At which biaxial strain in the (0001) plane does Ga2InN3 (R3) attain a band gap of 2.32 eV, to within 0.01 eV? This was determined from PBE0@PBE calculations performed with GPAW 26.7.0. The structures entering these calculations had been optimized with PBE. Calculations are available only at the following settings: -2.4, -1.2, 0, +1.2 and +2.4 %.

An initial calculation at 0 % yields 2.38 eV. This is too high, and since the direction of change is not yet known, a second run was made at +2.4 %. It gives 2.24 eV. The straight line through the last two points meets the target at roughly +1.0 %. We therefore ran +1.2 %, the nearest available setting, and obtained 2.32 eV. This agrees with the target of 2.32 eV within the tolerance, and the search ends after three runs.